The aim is to identify the biaxial strain in the (001) plane for which KNaBr2F8 (I422) exhibits a volume per atom of 17.5 Å³ within 0.1 Å³. The calculations employ PBE as implemented in GPAW 26.7.0. The available runs are restricted to settings of -3, -1.5, 0, +1.5 and +3 %.

A first calculation is made at 0 %, giving 17.2 Å³. The value obtained so far is too low. Since stretching a crystal usually gives it more volume, the next run used +3 %, which gave 17.8 Å³. A linear estimate from the last two runs gives about +1.5 %. The nearest setting that can be used is +1.5 %, yielding 17.5 Å³. With this result inside the tolerance, the search is complete after three runs in total.